Search over biaxial strain in the (11-20) plane for a set density of WMoN2 (P3m1)

Question: at which biaxial strain in the (11-20) plane does the density of WMoN2 (P3m1) reach 10.735 g/cm³, within 0.009 g/cm³? Calculations with PBE in GPAW are used to find out. We can set up runs at -0.75, 0, +0.75 and +1.5 % and at no other setting.

Run 1, at 0 %, yields 10.796 g/cm³.

Stretching a crystal usually lowers its density. With the value too high, that points to +1.5 % as the next setting. Result: 10.678 g/cm³.

The last two runs, joined by a straight line, put the target near +0.78 %. Next is +0.75 %, the nearest available, with 10.735 g/cm³.

That is within the tolerance of the target, so the search stops here.